This search looks for the biaxial strain in the (10-10) plane at which the mean nearest-neighbour distance of Ga4InSb4P (R3m) equals 2.6040 Å, to within 0.0006 Å. All runs are done with PBEsol in VASP. A run can be set up at 0, +1, +2 and +3 %, but not at any other setting.

At +2 %, the first value is 2.6136 Å.

So far the result is too high. It is known that stretching a crystal usually moves its atoms apart. This points to 0 % as the next setting, which gives 2.6044 Å.

That meets the target within the tolerance, so the search finishes with two runs.